**Selecting from crystals with the fluorite structure by longitudinal speed of sound**

With r2SCAN in VASP, the longitudinal speed of sound of 8 crystals with the fluorite structure is calculated in turn to find one within 0.1 km/s of 8.4 km/s.

Known values of mean atomic mass for the candidates:

```
candidate	mean atomic mass (u)
SrCl2	53
CaCl2	37
SrBr2	82
LuH2	59
SrI2	114
CoGe2	68
ScH2	16
CaF2	26
```

Earlier results for crystals with the fluorite structure show that those with a higher mean atomic mass mostly have lower values of longitudinal speed of sound. This guides the choice.

1. Calculated first, SrCl2 gives 4.3 km/s.
2. That is too low, so a crystal with a lower mean atomic mass comes next: ScH2, with 16 u. It gives 8.4 km/s.

Being close enough to 8.4 km/s, this crystal ends the search.